Among 13 crystals of space group Pmn2_1 that contain sulfur, a crystal with a minimum direct gap of 1.564 eV (tolerance 0.080 eV) is sought. Candidates are calculated one after the other with PBEsol using VASP. Earlier calculations have given the formation energy for every candidate. These values are collected below.

```json
[
  {"candidate": "AlGaS3", "formation energy (eV/atom)": -0.75},
  {"candidate": "TiZnCu2S4", "formation energy (eV/atom)": -0.76},
  {"candidate": "CdHgS2", "formation energy (eV/atom)": -0.39},
  {"candidate": "Al2SeS", "formation energy (eV/atom)": -0.70},
  {"candidate": "LiGaS2", "formation energy (eV/atom)": -0.95},
  {"candidate": "GaAgHg2S4", "formation energy (eV/atom)": -0.34},
  {"candidate": "MgPb2S3", "formation energy (eV/atom)": -0.80},
  {"candidate": "ZnCu2SiS4", "formation energy (eV/atom)": -0.59},
  {"candidate": "CdSe4S", "formation energy (eV/atom)": 0.01},
  {"candidate": "MgCd2S3", "formation energy (eV/atom)": -0.88},
  {"candidate": "Mg2GaAgS4", "formation energy (eV/atom)": -0.97},
  {"candidate": "MgZn2S3", "formation energy (eV/atom)": -1.00},
  {"candidate": "GaInTeS", "formation energy (eV/atom)": -0.36}
]
```

In earlier results for crystals of space group Pmn2_1 that contain sulfur, the formation energy and the minimum direct gap mostly change in opposite directions: a higher formation energy is accompanied by a smaller minimum direct gap. The choice of candidates follows this trend.

1. The first crystal calculated is MgPb2S3, with a minimum direct gap of 0.896 eV.
2. As the value lies below the target, MgZn2S3 is selected, having a lower formation energy of -1.00 eV/atom. It gives 2.345 eV.
3. A straight line through the last two results puts the target at a formation energy of about -0.89 eV/atom. Of the remaining candidates, MgCd2S3 comes nearest (-0.88 eV/atom) and gives 1.485 eV.

This is the crystal that was sought, and the search ends after three runs.